Tuning the lattice parameter a of VC (rock salt) by pressure

Target: lattice parameter a of VC (rock salt) equal to 4.133 Å, within 0.005 Å. The pressure needed is found from PET-MAD-S 1.6 calculations in UPET 0.3.1. No settings other than 0, 5, 10, 15 and 20 GPa can be run.

Run 1, at 0 GPa: 4.144 Å.

Result so far: too high. It is known that pressure usually shortens the lattice parameters. Accordingly, 5 GPa was run next and gave 4.118 Å.

Neither 0 GPa nor 5 GPa gives a result within the tolerance, although the target of 4.133 Å lies between their results and no setting exists between the two. Closest result: 4.144 Å, for 0 GPa. The target would be reached at about 2.1 GPa on a straight line between the two results.